Pressure as a means to set the mean nearest-neighbour distance of Re (hcp)

The target is a mean nearest-neighbour distance of 2.728 Å ± 0.002 Å for Re (hcp). The required pressure is found from EAM runs in LAMMPS. Calculations are available only at 0, 5, 10 and 15 GPa.

The first run, at 0 GPa, gives 2.740 Å.

Because pressure usually brings the atoms closer together, a value that is too high points to 5 GPa. It gives 2.728 Å.

This is within tolerance of the target, and no further runs are needed.